# Searching films that contain oxygen for a wanted ionisation energy

Our task is to find, among 13 films that contain oxygen, a crystal whose ionisation energy is 7.0 eV, within 0.1 eV. We use LDA in SIESTA 5.4.2 and calculate one candidate after another. Earlier calculations give us the band gap of every candidate, listed here:

```
candidate,crystal structure,film,band gap (eV)
LiNbO3(11-20),R3c,10.1 Å,3.0
Cd2SnO4(010),Pbam,14.9 Å,0.6
SnSiO4(010),Cmmm,12.9 Å,1.4
HfO2(100),P4_2/nmc,5.3 Å,2.6
ZnSiO3(100),C2/m,11.8 Å,1.7
ZnO(100),P4_2/mnm,11.0 Å,1.3
CaMnO3(100),Pnma,5.3 Å,0.5
Rh2O3(0001),R-3c,9.3 Å,0.4
HfSiO4(110),I4_1/amd,7.0 Å,4.3
K2PdO2(010),Immm,10.5 Å,0.5
HfSO(001),P2_13,5.6 Å,2.5
SiO2(001),rutile,6.7 Å,2.3
TaVO5(010),P2_1/m,7.4 Å,1.6
```

We can use a trend seen in earlier results for films that contain oxygen. Those with a larger band gap mostly have a higher ionisation energy, which tells us where to look. We begin with TaVO5(010), and the result is 6.8 eV. Since the result is too low, the next candidate should have a larger band gap. We take ZnSiO3(100) (1.7 eV) and get 6.8 eV. The value is below the target. We move to a larger band gap and pick SiO2(001), with 2.3 eV, which gives 7.0 eV. We have found our crystal, so the search is finished.